Wanted is the biaxial strain in the (010) plane at which the density of Zr2HfTiO8 (Cm) comes to 5.465 g/cm³, give or take 0.010 g/cm³. The answer comes from calculations with PBEsol in GPAW 26.7.0. Results can be obtained at -0.75, 0, +0.75 and +1.5 % only.

The first run is at 0 % and gives 5.545 g/cm³. So far the value is too high. It is known that stretching a crystal usually lowers its density. This points to +0.75 % as the next setting. The result is 5.495 g/cm³. By a straight line through the last two results, the target lies at about +1.20 %. The nearest setting available is +1.5 %. There the result is 5.445 g/cm³. The search ends without a match. Between the neighbouring settings +0.75 % and +1.5 %, the results bracket 5.465 g/cm³. Neither is close enough. The best is +1.5 %, with 5.445 g/cm³. A straight line puts the target at about +1.20 %.